The share of Rh replaced by Ag is sought at which ScRh (CsCl type) has a volume per atom of 17.8 Å³ (tolerance 0.2 Å³). Runs are done with PBEsol in VASP. Only 0, 25, 50, 75 and 100 % are available as settings for the runs.

The first run, at 75 %, gives 18.5 Å³.

Since the value is too high and one run does not show the trend, the next run is at 100 %. Result: 19.4 Å³.

By a linear estimate the target lies at about 56 %. The nearest setting, 50 %, is run next and gives 17.7 Å³.

The search ends here, since the result is close enough to the target. Total: three runs.